## Selection from crystals that contain iodine by effective electron mass

Among 12 crystals that contain iodine, a crystal with an effective electron mass of 0.360 mₑ within 0.010 mₑ is sought. The candidates are calculated one after another with LDA in GPAW. The following table lists the candidates together with their band gap, taken from earlier calculations.

```
candidate,band gap (eV)
CsKHI (P4mm),2.744
Ca4SiI3Br (P-43m),0.534
Cs2ICl (R-3m),3.837
TlI (CsCl type),1.038
K4I2BrCl (P2_1/m),3.796
CsBa2PI2 (P-6m2),0.988
Cs2GePbI6 (Pmc2_1),2.022
BaI2 (Pnma),2.948
Hg4ICl7 (Pm),0.568
InI (Cmcm),0.663
Cs4GeSnPb2I12 (Pm),1.835
K4IBrCl2 (P2/c),3.936
```

Earlier results for crystals that contain iodine show that those with a larger band gap mostly have a larger effective electron mass. This trend was used to guide the choice of candidates.

For Cs2GePbI6, the first crystal calculated, the effective electron mass comes out as 0.492 mₑ. The result lies above the target. Accordingly, CsBa2PI2, whose band gap of 0.988 eV is smaller, is calculated next and gives 0.367 mₑ. This crystal is therefore the one that was sought, and the search was concluded after two runs.